The aim is to find which of 8 sheets that contain sulfur has an energy above the bulk of 0.710 J/m², within 0.008 J/m². The energy above the bulk is calculated for one candidate at a time with PBEsol+D3 in SIESTA 5.4.2. Values of layer spacing from earlier calculations are available for all candidates and are given below.

```
candidate       form  layer spacing (Å)
Ga4SeS3     2 layers               7.66
In4Se3S     2 layers               8.27
SnS2        4 layers               5.64
SiPbCS      2 layers               7.86
In3Se2S     2 layers               8.09
Al2SeS      2 layers               7.97
InS         2 layers               4.27
Sn4Te3SeS4  2 layers               5.99
```

The choice was guided by a trend found in earlier results for sheets that contain sulfur: where the layer spacing is larger, the energy above the bulk is mostly lower.

For the first candidate, Ga4SeS3, the energy above the bulk comes out as 0.388 J/m².

To raise the result, a candidate with a smaller layer spacing is selected: InS (4.27 Å), giving 0.715 J/m².

This crystal is therefore the one sought.